Which share of Mg replaced by Cu gives MgO (rock salt) the density I want

Goal: a density of 6.304 g/cm³ for MgO (rock salt), within 0.200 g/cm³, by adjusting the share of Mg replaced by Cu. Calculations: PBEsol, VASP 6.6.1. I have 0, 25, 50, 75 and 100 % to choose from when setting up runs, and nothing in between.

I began with 50 % and got 5.412 g/cm³.

Since the result is too low and I could not yet tell which way to move, I tried 25 %: 4.498 g/cm³.

The linear estimate from the last two points is about 74 %. I ran the closest available setting, 75 %, and got 6.329 g/cm³.

That is close enough to 6.304 g/cm³, so I ended the search here.